# Locating the strain along [001] under uniaxial stress at which TiMo (Cmmm) attains a given Fermi velocity

The task is to find the strain along [001] under uniaxial stress that brings the Fermi velocity of TiMo (Cmmm) to 4.199 ×10⁵ m/s within 0.020 ×10⁵ m/s. To this end, calculations were performed with PBE in Quantum ESPRESSO. The available settings are limited to 0, +1, +2 and +3 %, and calculations at intermediate values are not possible.

The initial run was made at 0 % and produced 4.316 ×10⁵ m/s. The first run used the setting at one end of the range, and its value came out too high. That leaves only the settings on one side, so +2 % is tried next. It gives 4.090 ×10⁵ m/s.

A linear estimate from the last two results places the target at about +1.0 %. The run was made at +1 %, the closest setting available, and yielded 4.202 ×10⁵ m/s. The tolerance is met, and the search is accordingly closed.